To find the biaxial strain in the (001) plane at which the in-plane stress of In2SiGeO7 (Cm) comes to -3.030 GPa (within 0.300 GPa), I ran PBEsol calculations in Quantum ESPRESSO. Keep in mind that calculations could only be done for -2, -1, +1 and +2 %.

First try: -1 %, which gives -1.538 GPa. So far the result is too high, and more stretching needs more tensile stress. That points to -2 %, and running it gave -3.186 GPa.

That matches -3.030 GPa within tolerance, so the search is done. Between the runs, an interpolation puts exactly -3.030 GPa at roughly -1.91 %.